Targeting a given minimum direct gap within crystals that contain lithium

Which of 10 crystals that contain lithium has a minimum direct gap of 4.943 eV within 0.100 eV? To answer this, the minimum direct gap was calculated candidate by candidate using LAK in VASP 6.6.1. Structural relaxation was carried out beforehand with PBE.

For all candidates, the mean atomic mass is already known and is given in the following table.

| candidate | structure | mean atomic mass (u) |
|---|---|---|
| Li2TaNbO6 | P4/m | 38.37 |
| Li4H3IO3 | P2_1/m | 18.70 |
| CaLi2I4 | P-42m | 80.22 |
| LiInBr2 | P4/mmm | 70.39 |
| LiAlSn2O6 | Pmm2 | 36.73 |
| Li4H3BrO3 | P2_1/m | 14.43 |
| Li4AgCl5 | I4/mmm | 31.29 |
| Li2Zn2AsP | R3m | 41.76 |
| NaLiTa2O6 | R32 | 48.78 |
| LiSbTe2 | R-3m | 95.97 |

The choice of candidates relied on earlier results for crystals that contain lithium, in which the minimum direct gap is mostly smaller where the mean atomic mass is higher.

For CaLi2I4, the first candidate, the calculated minimum direct gap is 4.535 eV. Too low. Moving to a lower mean atomic mass, the next candidate is LiInBr2 (70.39 u), which yields 2.083 eV. Against the rule of thumb, LiInBr2 lies further from the target. Other factors than the mean atomic mass evidently matter. The search continues. Since the value falls short of the target, Li4H3IO3 was taken next because of its lower mean atomic mass of 18.70 u. The result is 4.754 eV. From a straight line through the previous two results, the target corresponds to a mean atomic mass of about 15.04 u. Li4H3BrO3, at 14.43 u, is nearest among those left. Its result is 5.009 eV. The result matches the target of 4.943 eV within the tolerance, so this is the crystal sought.